**Screening crystals of three elements for a target volume per atom**

Among 11 crystals of three elements, the one with a volume per atom of 17.2 Å³, within 0.5 Å³, was sought by calculating one candidate after another with SevenNet-0+D3(BJ) in SevenNet.

The mean atomic mass, already known for each candidate, is listed in the following table.

```
candidate     structure  mean atomic mass (u)
NbCoPb     half-Heusler                119.68
Bi4Se3S3           C2/m                116.90
Ga4Sb3P           P-4m2                 84.39
HfSnO4               Cm                 60.20
Mg2CdCl6          P-31m                 41.52
RbBF4              Cmcm                 28.71
Zn2Co3O8         P6_3mc                 33.50
Si3SnO8              P3                 27.58
ZrHfI8               P2                128.49
Zn5CdS6            Amm2                 52.64
Si3GeO8              P3                 23.74
```

The choice of candidates was guided by a trend seen earlier for crystals of three elements: where the mean atomic mass is higher, the volume per atom is mostly larger as well.

The first calculation, for ZrHfI8, gives a volume per atom of 38.3 Å³. To bring the value down, the search moves to a lower mean atomic mass and takes Si3GeO8 (23.74 u), which gives 16.1 Å³. From a straight line through the last two results, the target should lie at a mean atomic mass of about 28.93 u. Among the remaining crystals, RbBF4, at 28.71 u, is closest and gives 18.0 Å³. Being too high, the result leads to Si3SnO8, a candidate with a lower mean atomic mass of 27.58 u. Its calculation gives 17.5 Å³. This is the crystal that was sought, and the search ends here.